Calculations with PET-OMat-S, run in UPET, are used to find the biaxial strain in the (111) plane at which CoSi (CsCl type) has a volume per atom of 11.12 Å³ to within 0.02 Å³. The available settings are limited to 0, +1.2, +2.4 and +3.6 %.

The first run, at 0 %, gives 10.80 Å³. Because stretching a crystal usually gives it more volume, a value that is too low points towards +2.4 %. That setting yields 11.11 Å³. That meets the target of 11.12 Å³ within the tolerance, and the search stops after two runs.